# Selecting one of the crystals of three elements by its Fermi velocity

The aim is to find, among 11 crystals of three elements, a crystal whose Fermi velocity is 6.40 ×10⁵ m/s within 0.20 ×10⁵ m/s. Each candidate is calculated in turn with vdW-DF-cx in SIESTA. Earlier calculations provide the mean nearest-neighbour distance for every candidate. The following table collects these values.

\begin{tabular}{lr}
\hline
candidate & mean nearest-neighbour distance (Å) \\
\hline
ZnGeN2 (P-6m2) & 1.892 \\
V2MnNi (P4/mmm) & 2.470 \\
HgPbTe2 (R-3m) & 3.095 \\
ZrVSi2 (Immm) & 2.569 \\
NiPtSi (half-Heusler) & 2.415 \\
Al2NiRu (P4/mmm) & 2.546 \\
CaCuO2 (P4/mmm) & 2.069 \\
MoSiC2 (P-4m2) & 1.951 \\
LiMgCd (half-Heusler) & 2.767 \\
Li2CuSb (Heusler) & 2.727 \\
ZnCuO2 (P3m1) & 1.953 \\
\hline
\end{tabular}

Among crystals of three elements, a larger mean nearest-neighbour distance mostly goes with a higher Fermi velocity. This is known from earlier results. We use it to choose the next candidate. The first calculation, for ZrVSi2, gives 4.67 ×10⁵ m/s. Too low a result calls for a larger mean nearest-neighbour distance. The candidate LiMgCd, at 2.767 Å, gives 9.21 ×10⁵ m/s. A straight line through the last two results puts the target at a mean nearest-neighbour distance of about 2.644 Å. Of the remaining candidates, Li2CuSb comes nearest, with 2.727 Å. It gives 6.44 ×10⁵ m/s. This crystal is the one that was sought. Its value matches the target of 6.40 ×10⁵ m/s within the tolerance.